## Determination of the biaxial strain in the (001) plane at which Si3Ge2 (C2/m) attains a target density

For Si3Ge2 (C2/m), the biaxial strain in the (001) plane giving a density of 3.55 g/cm³, with a tolerance of 0.01 g/cm³, was searched for. The calculations were carried out at the PET-MAD-S 1.6 level using UPET. No runs can be carried out except at -2, -1, 0, +1 and +2 %.

Initially, 0 % was used, and 3.61 g/cm³ was obtained. So far the result is too high. It is known that stretching a crystal usually lowers its density. Accordingly, +2 % is chosen as the next setting, and 3.51 g/cm³ is obtained. A straight line through the last two runs reaches the target at about +1.2 %. The nearest available setting, +1 %, was used next and gave 3.56 g/cm³. The target of 3.55 g/cm³ is thus met within the tolerance, and the search is ended after three runs.

In the table below, each run described above is given in the order of execution.

\begin{tabular}{lr}
\hline
strain (\%) & density (g/cm³) \\
\hline
0 & 3.61 \\
2 & 3.51 \\
1 & 3.56 \\
\hline
\end{tabular}